The task is to find which of 11 magnesium-doped crystals has a maximum gap near the Fermi level of 4.3 eV, within 0.2 eV. Single-candidate runs with PBE in Quantum ESPRESSO are used.

The candidates and their change in volume per atom, taken from earlier calculations:

```
candidate,crystal structure,defect,change in volume (%)
GaIn2P3,P3m1,"Mg-doped, cell of 24 atoms",-0.755
GaAlP2,P-4m2,"Mg-doped, cell of 24 atoms",1.468
LiAlO2,P4_12_12,"Mg-doped, cell of 32 atoms",2.989
NaLiNb2O6,R3,"Mg-doped, cell of 40 atoms",-0.550
AlAgO2,R-3m,"Mg-doped, cell of 28 atoms",1.080
Na2LiF3,P-3m1,"Mg-doped, cell of 24 atoms",6.720
AlF3,ReO3 type,"Mg-doped, cell of 32 atoms",2.989
Ga2InN3,P6_3mc,"Mg-doped, cell of 36 atoms",0.491
AlInP2,R3m,"Mg-doped, cell of 28 atoms",-0.722
AlAs,zinc blende,"Mg-doped, cell of 32 atoms",0.941
NaLiTa2O6,R3,"Mg-doped, cell of 40 atoms",-1.409
```

For magnesium-doped crystals, earlier results indicate that the maximum gap near the Fermi level is mostly larger when the change in volume per atom is larger. This is used to select candidates.

The search begins with Mg-doped AlAgO2, for which the calculated maximum gap near the Fermi level is 1.6 eV. Since the result falls short of the target, the search turns to Mg-doped LiAlO2, whose change in volume per atom is larger, at 2.989 %. Its result is 4.2 eV. This is within the tolerance of the target, so this crystal is the one sought.